# Finding a crystal with a chosen density among crystals of space group Fmmm that contain hydrogen

In this example we had 11 crystals of space group Fmmm that contain hydrogen and wanted to find one with a density of 1.16 g/cm³, within 0.10 g/cm³. We calculated the density with PBE in VASP, one candidate at a time. Before starting, we collected the known mean atomic mass of each candidate in a table.

```
candidate	mean atomic mass (u)
Sr2NbH4	38.88
HBr	40.46
HgH	100.80
Na2H	15.66
B2AsH2	19.71
NaH4	5.40
ZrH5	16.04
Be3H2	5.81
HCl	18.23
Na2Te2H	60.44
AlH	13.99
```

Among crystals of space group Fmmm that contain hydrogen, a higher mean atomic mass had mostly gone together with a higher density in earlier results. This pattern helped us decide which candidate to try.

1. Our first calculation was for NaH4, which gave 0.97 g/cm³.
2. Too low. We moved to a crystal with a higher mean atomic mass and chose Be3H2, at 5.81 u. Its result was 1.10 g/cm³.

The value lay within the tolerance, so this crystal was the one, and the search was complete after two runs.